Searching crystals of space group P4/mmm for a target volume per atom

Aim of this experiment: find, among 15 crystals of space group P4/mmm, one with a volume per atom of 10.9 Å³ (tolerance 0.9 Å³). Method: MACE-MPA-0 in MACE, one candidate after the other. Before the search, the mean atomic mass of each candidate is available. The values are these:

```
candidate   mean atomic mass (u)
SrHfBi2Sb4                 146.4
AlW                        105.4
Hf2Co4SiGe                  86.7
Pt5SiSb                    160.7
CoNiSn4                     98.7
Sr2CaTa3O9                  60.1
TaSn2BiO6                   72.3
Tl2ICl                     142.8
Li2SnPb                     84.9
Sr2TiPbO6                   52.6
Mn6Zn2BN                    48.5
SrTi2SnSe6                  77.6
CdSnSeS                     85.5
Ba3ZnP2Se                   88.3
LaTiAl2O6                   33.7
```

For crystals of space group P4/mmm, earlier results indicate that the volume per atom is mostly larger when the mean atomic mass is higher. The next candidate is chosen with this in mind.

The first calculation, for Hf2Co4SiGe, gives 13.4 Å³.

Since we are above the target, we move to a lower mean atomic mass. SrTi2SnSe6, at 77.6 u, gives 24.7 Å³.

Against expectation, the value for SrTi2SnSe6 moved away from the target. We keep in mind that the mean atomic mass is only a rough guide and carry on. We are above the target and go to a lower mean atomic mass: the calculation for Mn6Zn2BN, with a mean atomic mass of 48.5 u, yields 11.5 Å³.

The search is complete: this is the crystal we were after, found after three runs.